## Finding the biaxial strain in the (11-20) plane that gives MoSe2 (P6_3/mmc) a chosen extinction coefficient at 193 nm

We want to know at which biaxial strain in the (11-20) plane the extinction coefficient at 193 nm of MoSe2 (P6_3/mmc) reaches 2.270, within 0.005. We answer this with r2SCAN+D3(BJ) calculations in VASP 6.6.1. Runs are available at 0, +0.8, +1.6 and +2.4 % and at no other settings.

At +0.8 %, the starting point, the calculation yields 2.254. The result is too low, but a single run says nothing about which way to go. A second run at +1.6 % gives 2.219. The result went in the wrong direction, so we turn around to 0 %, which gives 2.280. No setting reaches the target of 2.270. It lies between the results for the neighbouring settings 0 % and +0.8 %, but neither is within the tolerance. The closest is 0 %, with 2.280. A straight line between the two results would reach the target at about +0.31 %.